For ZrTiSiGe (Pmm2), the strain along [100] under uniaxial stress is to be found at which the transverse strain equals 1.678 % to within 0.100 %. The question is answered by calculations with PET-OMat-S, using UPET 0.3.1. No settings other than -3, -1.5, +1.5 and +3 % were considered in the calculations.

First, a run at +1.5 % is performed, giving -0.450 %. The next run used -3 %, which gave 1.626 %. This setting was chosen on the side indicated by physics, since a crystal that is stretched in one direction usually shrinks across it and the preceding value was too low. This value lies within the tolerance, so the search was concluded after two runs.